### Selecting among crystals of space group C2 by formation energy

Which of 17 crystals of space group C2 has a formation energy of -1.0568 eV/atom, within 0.0900 eV/atom? We answer this by calculating the formation energy of one candidate after another with PBEsol in the unnamed plane-wave code.

For each candidate, the volume per atom from earlier calculations is given below.

| candidate | volume per atom (Å³) |
|---|---|
| Nb4AsP3 | 15.9 |
| Mg4CdHg5Te10 | 34.0 |
| ZnHg2Te3 | 28.4 |
| ZnSi2SnO7 | 11.3 |
| SiSn3O8 | 12.8 |
| KAgSb2S4 | 26.0 |
| Al4GaIn5Sb8As2 | 30.3 |
| Y2ScCuAg2O6 | 14.9 |
| TiNbN2 | 9.9 |
| In2Cu2SeS3 | 21.5 |
| In2Cu2Te3S | 27.1 |
| NaLi3Nb4O12 | 12.1 |
| Al2GaIn2Sb4As | 29.7 |
| Cd6TeS5 | 26.1 |
| ZnAg2SiSe2S2 | 21.7 |
| Al3Ga2InSb4P2 | 26.6 |
| HfSi5Ge6 | 22.5 |

Among crystals of space group C2, a larger volume per atom mostly goes with a higher formation energy, according to earlier results. The search uses this trend.

Mg4CdHg5Te10 is calculated first and gives a formation energy of -0.4313 eV/atom. To lower the result, we select ZnHg2Te3, with a smaller volume per atom of 28.4 Å³. Its value is -0.1612 eV/atom. Against the rule of thumb, ZnHg2Te3 leads away from the target, indicating that the volume per atom alone does not decide the result. We continue the search. Being above the target, the result calls for a smaller volume per atom. The next candidate, In2Cu2SeS3 at 21.5 Å³, gives -0.4895 eV/atom. Since the result exceeds the target, the next candidate has a smaller volume per atom. This is Nb4AsP3 (15.9 Å³), which gives -1.0117 eV/atom. This crystal is therefore the one sought, found after four runs.